Finding the biaxial strain in the (100) plane that gives VZn6Mo (P4/mmm) a chosen volume per atom

This section finds the biaxial strain in the (100) plane at which VZn6Mo (P4/mmm) has a volume per atom of 13.746 Å³, within 0.020 Å³. The runs use PET-MAD-S 1.6 in UPET 0.3.1. Runs are available only at 0, +0.8, +1.6 and +2.4 %.

At 0 %, the first run gives 13.702 Å³. So far the value is too low. It is known that stretching a crystal usually gives it more volume. The search therefore moves to +0.8 %, which gives 13.813 Å³. Between 0 % and +0.8 % there is no further setting. The target of 13.746 Å³ falls between their results, but neither lies within the tolerance. So the search stops here. The closer one is 0 %, giving 13.702 Å³. A linear estimate places the target at about +0.32 %.